### Matching a required electron affinity within a set of films with (11-20) faces

Which of 9 films with (11-20) faces reaches an electron affinity of 3.618 eV within 0.060 eV? I address this with r2SCAN+rVV10 calculations in VASP 6.6.1, one candidate after another. All structures were relaxed with PBEsol prior to the calculations reported here. From earlier calculations, I have the following values of band gap for the candidates.

```
candidate          crystal structure    film  band gap (eV)
GaInSbP(11-20)                  P3m1   8.4 Å            1.1
AlGaInAs3(11-20)                P3m1   4.1 Å            1.9
Hg2TeSe(11-20)                   R3m  11.2 Å            0.5
SnPbTeS(11-20)                   R3m   8.6 Å            1.0
AlIn2Sb2As(11-20)               P3m1   8.9 Å            1.1
CdPbTeSe(11-20)                  R3m   8.5 Å            1.1
Sc2CS(11-20)                    P3m1   5.6 Å            1.3
ScAlN2(11-20)                   P3m1  10.0 Å            2.6
MgZnSe2(11-20)                  P3m1   8.2 Å            3.0
```

Among films with (11-20) faces, a larger band gap has mostly gone with a smaller electron affinity in earlier results, and I rely on this to choose among the candidates.

The first candidate is Hg2TeSe(11-20), for which I obtain 4.694 eV.

With the result above the target, I move to Sc2CS(11-20), whose band gap of 1.3 eV is larger. The calculation gives 2.340 eV.

The last two results, joined by a straight line, place the target at a band gap of roughly 0.9 eV. I take SnPbTeS(11-20), whose band gap of 1.0 eV is closest, and obtain 3.634 eV.

The value agrees with 3.618 eV within the tolerance, so this crystal is the answer to the search.